Reaching a set band gap in ZrHfO4 (Pmmn) by varying the biaxial strain in the (001) plane

Goal: find the biaxial strain in the (001) plane at which ZrHfO4 (Pmmn) has a band gap of 6.322 eV (±0.020 eV). All runs used HSE06@PBE in GPAW. The structures were relaxed with PBEsol beforehand. Runs are only available at -2, -1, 0, +1 and +2 %.

Starting at +1 %: 6.081 eV. That is too low, and one run doesn't tell which way to go, so I tried +2 %: 5.866 eV. The last two runs, joined by a straight line, put the target near −0.1 %. The closest available, 0 %, gives 6.260 eV. Correct direction, too small a step. Next run at −1 %: 6.312 eV. That is within the tolerance, so the search stops here.